**Finding a target lattice parameter a for AlP (wurtzite) by varying the share of P replaced by As**

Using PBE in GPAW 26.7.0, we calculate the lattice parameter a of AlP (wurtzite) at several settings of the share of P replaced by As, looking for the one that gives 4.05 Å within 0.01 Å. Runs are available at 0, 33.3, 66.7, 83.3 and 100 % and at no other settings.

We start at 66.7 % and get 3.99 Å. The value is below the target, but a single run does not show the direction. A second run at 100 % gives 4.05 Å. This lies within the tolerance, so we are done.